To find the biaxial strain in the (0001) plane that gives Mo2TeSe3 (P3m1) a band gap of 0.787 eV (within 0.005 eV), we ran a series of r2SCAN calculations in VASP. Keep in mind that the geometries come from an earlier relaxation with PBE+D3(BJ). For this question, the choice is limited to -3, -2, -1 and 0 %, since those are the only settings at which runs are possible.

Starting at -2 %, we obtain 0.760 eV. The value is below the target. With only one point we cannot tell the direction, so we try -1 %, which gives 0.719 eV.

From a linear estimate through the last two points, the target should be reached at roughly -2.7 %. Running at the nearest setting, -3 %, gives 0.785 eV. That meets the target within the tolerance, which ends the search after three runs.